For VMoC2 (P4/mmm), I searched for the biaxial strain in the (110) plane that gives a volume per atom of 9.87 Å³ within 0.02 Å³, using PBE in VASP 6.6.1. There are no runs outside 0, +0.75, +1.5 and +2.25 %, so intermediate settings cannot be checked.

First run, at 0 %: 9.77 Å³. The last value is too low, and stretching a crystal usually gives it more volume. The next setting is therefore +1.5 %, with a result of 10.00 Å³. Fitting a line through the last two results puts the target near +0.65 %. I ran the nearest setting, +0.75 %: 9.88 Å³. That is close enough to 9.87 Å³ to be within the tolerance, so no further runs are needed.